Which thickness of a hydrogen-capped film with (111) faces brings the band gap of Si (diamond) to 2.15 eV, within 0.03 eV, was established by successive HSE06 calculations with VASP 6.6.1. The crystal structures used in these calculations had previously been relaxed with PBE. Calculations are available only at 6.3, 9.5, 12.6 and 15.8 Å, so the search is confined to these settings.

Starting at 12.6 Å, the calculation gives 1.66 eV. The value is too low, but the direction of the required change is not yet known. A calculation at 9.5 Å gives 1.81 eV. The last step went in the right direction but not far enough, so the next calculation is made further on, at 6.3 Å. It gives 2.14 eV. This is close enough to the target of 2.15 eV, and the search ended after three runs.